**Pressure and the minimum optical phonon frequency of MgF2 (Pa-3)**

The runs below seek the pressure at which MgF2 (Pa-3) has a minimum optical phonon frequency of 106.4 cm⁻¹, within 1.0 cm⁻¹. All of them were carried out with PBEsol in VASP 6.6.1. Calculations in this data set can be run only at 0, 5, 10 and 20 GPa, and no intermediate settings are available.

The search begins at 0 GPa, where the result is 118.1 cm⁻¹. The search began at one end of the settings, where the result turned out too high. Only one direction was left open after that, and the following run, at 5 GPa, gave 112.5 cm⁻¹. A straight line through the last two runs reaches the target at about 10.4 GPa. The nearest available setting is 10 GPa, and the run there gives 106.5 cm⁻¹. The result falls within the tolerance around the target 106.4 cm⁻¹, which ended the search after three runs.